# Screening films with (11-20) faces that contain sulfur for a target ionisation energy

The task is to find, among 11 films with (11-20) faces that contain sulfur, a crystal whose ionisation energy is 5.75 eV, with a tolerance of 0.04 eV. Each candidate is calculated in turn using LDA in VASP 6.6.1. The crystal structures had been relaxed beforehand with another method, r2SCAN. The table below lists the band gap of each candidate, taken from earlier calculations.

| candidate | crystal structure | film | band gap (eV) |
|---|---|---|---|
| Mg2Zn2SeS3(11-20) | P3m1 | 9.9 Å | 2.30 |
| HgGeS(11-20) | P3m1 | 8.9 Å | 0.60 |
| KBiS2(11-20) | R-3m | 12.3 Å | 1.77 |
| Li2S(11-20) | P6_3/mmc | 9.7 Å | 3.11 |
| Zn2TeS(11-20) | R3m | 6.1 Å | 1.78 |
| InCdSbS(11-20) | R3m | 8.8 Å | 1.06 |
| Hg2TeS(11-20) | R3m | 4.4 Å | 1.21 |
| Ba2Li2CS(11-20) | P-6m2 | 8.3 Å | 0.15 |
| CdPb4Te4S(11-20) | R3m | 8.8 Å | 0.94 |
| Mg4Se3S(11-20) | P-6m2 | 6.7 Å | 2.15 |
| Pb2TeS(11-20) | R-3m | 8.7 Å | 1.06 |

Within films with (11-20) faces that contain sulfur, earlier calculations suggest that a larger band gap usually comes with a higher ionisation energy. That tendency guides which candidate is tried next.

1. The search begins with CdPb4Te4S(11-20), for which the calculation gives 5.01 eV.
2. As the result lies below the target, the next choice is Zn2TeS(11-20), with a larger band gap of 1.78 eV. It gives 5.74 eV.

This is the crystal that was sought, so the search stops after two runs.